The target is a density of 14.4 g/cm³ for Ta5NbC3 (Cm), within 0.1 g/cm³. The setting to vary is the biaxial strain in the (100) plane. Each run uses r2SCAN in the unnamed code. The choice of setting is limited to -3, -2, -1 and 0 %.

The calculation at 0 % comes first. It gives 13.8 g/cm³. The result is too low. Recall that stretching a crystal usually lowers its density. We therefore try -1 % and get 13.9 g/cm³. The last step helped, but more is needed. So the next run is at -3 %. It gives 14.3 g/cm³. This meets the target 14.4 g/cm³. No further runs are needed.